The mean nearest-neighbour distance of Ag (fcc) depends on the biaxial strain in the (001) plane. We look for the biaxial strain in the (001) plane that gives 2.83 Å, within 0.01 Å. For this we run WC calculations in SIESTA. The calculations can be done only at -3, -2, -1 and 0 %.

The first run is at 0 %. It gives 2.88 Å. Our value is too high. It is known that stretching a crystal usually moves its atoms apart. This points to -1 % as the next setting. With -1 %, the value is 2.86 Å. The step went in the right direction. It was not large enough. At -2 % we get 2.83 Å. This value is close enough to the target. No further runs are needed.

All runs just described are gathered in the table below. Read it from top to bottom to follow the order of the work.

| strain (%) | mean nearest-neighbour distance (Å) |
|---|---|
| 0 | 2.88 |
| -1 | 2.86 |
| -2 | 2.83 |